## Al3Ga3AsN5 (Cm): locating the biaxial strain in the (010) plane that yields a chosen in-plane stress

The question is at which biaxial strain in the (010) plane the in-plane stress of Al3Ga3AsN5 (Cm) reaches 4.38 GPa, within 0.50 GPa. Calculations with PBE in VASP are used to answer it. It should be recorded that runs were possible at -2, -1, +1 and +2 % and at no other settings.

At +1 %, the result was 2.15 GPa.

It is known that more stretching needs more tensile stress. As the present value is too low, the search moved to +2 %, which gave 4.39 GPa. The result agrees with the target of 4.38 GPa within the tolerance, so no further runs are needed. The search took two runs.